The task is to find which of 11 crystals of three elements has a transverse speed of sound of 6.3 km/s, within 0.2 km/s. We calculate the transverse speed of sound one candidate at a time with PBE in CP2K.

We have the mean atomic mass for all candidates in advance, as listed here.

```json
[
  {"candidate": "Rb2Zr2O5 (P4/mmm)", "mean atomic mass (u)": 48.2},
  {"candidate": "SrCaH4 (P4/nmm)", "mean atomic mass (u)": 22.0},
  {"candidate": "VAlFe2 (Heusler)", "mean atomic mass (u)": 47.4},
  {"candidate": "LaYCl6 (P-6)", "mean atomic mass (u)": 55.1},
  {"candidate": "AlBO3 (R-3c)", "mean atomic mass (u)": 17.2},
  {"candidate": "AlB2N3 (I-4m2)", "mean atomic mass (u)": 15.1},
  {"candidate": "YTaO4 (Cmmm)", "mean atomic mass (u)": 55.6},
  {"candidate": "Ti4C3N (Pm-3m)", "mean atomic mass (u)": 30.2},
  {"candidate": "Pb2SeS (R-3m)", "mean atomic mass (u)": 131.4},
  {"candidate": "Pb7Se3S4 (R-3m)", "mean atomic mass (u)": 129.7},
  {"candidate": "BaZrO3 (cubic perovskite)", "mean atomic mass (u)": 55.3}
]
```

For crystals of three elements, earlier results link a higher mean atomic mass to a lower transverse speed of sound in most cases, and the search follows this trend. The first candidate is LaYCl6, with a transverse speed of sound of 2.2 km/s. Too low. The next choice is AlB2N3, with a lower mean atomic mass of 15.1 u, and it returns 8.1 km/s. A linear estimate places the target at about 27.3 u in mean atomic mass, so we run Ti4C3N, whose mean atomic mass of 30.2 u is nearest. The result is 6.2 km/s. That value meets the target, which identifies this crystal and ends the search.